Let us ask at what strain along [0001] under uniaxial stress the volume per atom of CdTe (wurtzite) equals 34.792 Å³, allowing a tolerance of 0.020 Å³. The answer comes from calculations with SCAN, made in VASP 6.6.1. For this question the available settings are -1, -0.5, 0, +0.5 and +1 %, and the answer must be drawn from among them.

We begin at 0 % and obtain 34.899 Å³. The value so far is too high. Since stretching a crystal usually gives it more volume, the next setting lies on the side that corrects this, and it is -1 %. It gives 34.734 Å³. A linear estimate from the last two runs places the target near -0.65 %. We take the nearest available setting, -0.5 %, and obtain 34.800 Å³. With this result inside the tolerance, the search is complete. It took three runs.